The task: find the biaxial strain in the (001) plane that gives Na2CoSnO4 (C2/m) a strain normal to the plane of -0.6 %, within 0.1 %. We calculate with PET-OMat-S in UPET. Only a fixed set of settings is available: -2, -1, +1 and +2 %.

Run one uses +2 % and yields -1.2 %. Physics points the way here: a crystal that is stretched in a plane usually gets thinner across it. With the value too low, we pick -1 %. The result is 0.6 %. The last two runs give a linear estimate of about +1.0 %. We choose +1 %, the closest setting, and find -0.6 %. This is close enough. We end the search here.